**Search among crystals of space group Amm2 for a target volume per atom**

I looked among 14 crystals of space group Amm2 for a volume per atom of 41.72 Å³, within 0.60 Å³. The volume per atom was calculated for one candidate after another, with PBE in Quantum ESPRESSO.

I already had the mean atomic mass for each candidate, as given below.

```json
[
  {"candidate": "KNaAu2S2", "mean atomic mass (u)": 87},
  {"candidate": "HfVSi4", "mean atomic mass (u)": 57},
  {"candidate": "Ga2In2SbP3", "mean atomic mass (u)": 73},
  {"candidate": "TaSbO5", "mean atomic mass (u)": 55},
  {"candidate": "KYTi2O6", "mean atomic mass (u)": 32},
  {"candidate": "Ba2CaHf3O9", "mean atomic mass (u)": 66},
  {"candidate": "ScNbPb2O6", "mean atomic mass (u)": 65},
  {"candidate": "SrSn2PbO6", "mean atomic mass (u)": 63},
  {"candidate": "ZrHf3O8", "mean atomic mass (u)": 63},
  {"candidate": "Ca2ZnPt", "mean atomic mass (u)": 85},
  {"candidate": "Al3InP4", "mean atomic mass (u)": 40},
  {"candidate": "Ba8Bi2AsP", "mean atomic mass (u)": 135},
  {"candidate": "Zr5HfTi4Si6", "mean atomic mass (u)": 62},
  {"candidate": "CaZn3Se4", "mean atomic mass (u)": 69}
]
```

For crystals of space group Amm2, earlier results indicate that a higher mean atomic mass mostly goes with a larger volume per atom, and I chose the candidates with this in mind.

A first run for CaZn3Se4 gives 27.66 Å³. Too low, so I looked for a higher mean atomic mass and took KNaAu2S2 (87 u). The result is 27.54 Å³. The result for KNaAu2S2 moved away from the target, against the rule of thumb, so the mean atomic mass is not all that counts. I continue the search. Since the result is too low, the next candidate has a higher mean atomic mass. I chose Ba8Bi2AsP (135 u), which gives 41.71 Å³. So this is the crystal that the search was meant to find, reached after three runs.